Which of 14 crystals of two elements has a longitudinal speed of sound of 3.35 km/s, within 0.10 km/s? Candidates are calculated one after another with PET-OMat-S, run in UPET 0.3.1.

Known volume per atom of the candidates, from previous calculations:

| candidate | structure | volume per atom (Å³) |
|---|---|---|
| MgAu | CsCl type | 18.043 |
| Sn3N4 | P6_3/m | 17.136 |
| SbO | Pm-3m | 16.951 |
| Sn5C3 | Cm | 20.894 |
| CoNi7 | Fm-3m | 10.773 |
| LuN | rock salt | 13.428 |
| TaFe | CsCl type | 14.369 |
| HfO2 | Pca2_1 | 11.248 |
| Si3N4 | P6_3/m | 10.616 |
| FePd3 | Pmmm | 14.651 |
| Mn2Pt | Immm | 14.358 |
| RbF | rock salt | 23.647 |
| GeS | R3m | 21.120 |
| CuSn | NiAs type | 19.406 |

Earlier results for crystals of two elements show that those with a larger volume per atom mostly have a lower longitudinal speed of sound. This was used to guide the choice.

First candidate: CuSn. Result: 3.63 km/s. To bring the result down, Sn5C3 is calculated next, with a larger volume per atom of 20.894 Å³. It gives 4.23 km/s. Against the rule of thumb, Sn5C3 moved the result away from the target. Clearly the volume per atom is not the only factor, and the search goes on. Since the last value exceeds the target, a candidate with a larger volume per atom is chosen. RbF (23.647 Å³) gives 3.41 km/s. This crystal matches the target, so the search is stopped. Total: three runs.